### Screening crystals that contain rhenium for Debye temperature

Calculations with MACE-MPA-0 in MACE, carried out for one candidate at a time, are used to find which of 9 crystals that contain rhenium has a Debye temperature of 477 K within 10 K. Each candidate's mean nearest-neighbour distance has been determined in earlier calculations. The values are as follows.

| candidate | mean nearest-neighbour distance (Å) |
|---|---|
| ReMoB2 (P2/c) | 2.059 |
| ZrNb2Re (P2/m) | 2.759 |
| Re2MoO9 (P4/mmm) | 1.895 |
| MgTaZnRe (F-43m) | 2.739 |
| Ni4Re (I4/m) | 2.514 |
| V2Ga2CoRe3 (R3m) | 2.549 |
| ReMoB2 (I-4m2) | 2.087 |
| YTaZnRe (F-43m) | 2.850 |
| Sr2LiReO6 (Fm-3m) | 2.096 |

Earlier calculations on crystals that contain rhenium indicate that mean nearest-neighbour distance and Debye temperature mostly move in opposite directions: a larger mean nearest-neighbour distance usually accompanies a lower Debye temperature. The candidates are chosen accordingly. The first candidate is ReMoB2 (I-4m2), with a Debye temperature of 558 K. The value lies above the target. The search therefore moves to Ni4Re, with a larger mean nearest-neighbour distance of 2.514 Å, and obtains 471 K. This crystal is therefore the one sought, and the search ends.